Adjusting biaxial strain in the (11-20) plane to reach a chosen density in HgTe (wurtzite)

Task: set the biaxial strain in the (11-20) plane so that the density of HgTe (wurtzite) is 7.25 g/cm³, within 0.02 g/cm³. Method: PBE. Program: VASP 6.6.1. Calculations can be done at -1.2, 0, +1.2 and +2.4 % and at no other setting.

The search starts at 0 %. The result is 7.38 g/cm³. The value so far is too high. Since stretching a crystal usually lowers its density, the next setting is +1.2 %. It gives 7.29 g/cm³. The direction was right. The next run is at +2.4 %, further along. Result: 7.19 g/cm³. The target 7.25 g/cm³ falls between two neighbouring settings, +1.2 % and +2.4 %. Neither result is within the tolerance. The search stops here. The nearest result comes from +1.2 % and is 7.29 g/cm³. Interpolating linearly, the target would be reached at about +1.7 %.

Each run described above appears in the table, in the order in which it was made.

```
strain (%)  density (g/cm³)
0                      7.38
1.2                    7.29
2.4                    7.19
```